Finding the strain along [010] under uniaxial stress that gives CoNi2Si6 (Immm) a set mean nearest-neighbour distance

The task is to set the strain along [010] under uniaxial stress so that the mean nearest-neighbour distance of CoNi2Si6 (Immm) is 2.296 Å, give or take 0.001 Å. We use PET-MAD-S 1.6 calculations in UPET 0.3.1. Only the following settings are possible for the runs: -2, -1, 0, +1 and +2 %.

We start at 0 %. The result is 2.301 Å.

The result was too high, so the setting had to change. From physics, stretching a crystal usually moves its atoms apart. This points to -2 %, which gave 2.296 Å. This is within the tolerance, and the search is finished.